Searching phosphorus vacancies in crystals that contain phosphorus for a given defect formation energy

The question is which of 14 phosphorus vacancies in crystals that contain phosphorus has a defect formation energy of 4.16 eV, within 0.10 eV. I calculated the defect formation energy with PET-OMAD-S in UPET 0.3.1, one candidate at a time.

For each candidate, the maximum shift of a host atom is already available from earlier calculations:

```
candidate   crystal structure                                                              defect  max. shift of a host atom (Å)
SrCuP                P6_3/mmc                                         P vacancy, cell of 23 atoms                            0.2
CuSnPF                 P4/mmm                                         P vacancy, cell of 31 atoms                            1.3
Ga3In4AsP6                 Cm                           P vacancy (site 2 of 6), cell of 27 atoms                            0.4
In4P3N                  P-43m                                         P vacancy, cell of 31 atoms                            0.3
Ta2Nb3P5                P-6m2                           P vacancy (site 3 of 3), cell of 29 atoms                            0.0
NbP                    I4_1md                                         P vacancy, cell of 35 atoms                            0.0
Al2InAuP4                Pmm2                 P vacancy (next to 2 Al and 2 Au), cell of 31 atoms                            0.7
Mg4P2Se                P4/mmm                                         P vacancy, cell of 27 atoms                            0.2
TaNbP2                     Cm                           P vacancy (site 4 of 6), cell of 35 atoms                            0.0
InP                     I-4m2  P vacancy, +2% biaxial strain in the (001) plane, cell of 31 atoms                            0.2
In4As3P                  Cmm2                                         P vacancy, cell of 31 atoms                            0.4
CaPd2P2                I4/mmm                                         P vacancy, cell of 24 atoms                            0.1
BaPtP                   P2_13                                         P vacancy, cell of 23 atoms                            0.3
WP                       Pnma                                         P vacancy, cell of 31 atoms                            0.1
```

What helps here is that, in earlier results for phosphorus vacancies in crystals that contain phosphorus, a larger maximum shift of a host atom has mostly come with a lower defect formation energy. So the maximum shift of a host atom can guide which one to check.

The first candidate is the P vacancy in WP, and its defect formation energy comes out at 3.34 eV. Too low means going to a smaller maximum shift of a host atom. For the P vacancy in Ta2Nb3P5 (maximum shift of a host atom 0.0 Å) the result is 4.19 eV. This crystal fits 4.16 eV, which means the search is over after two runs.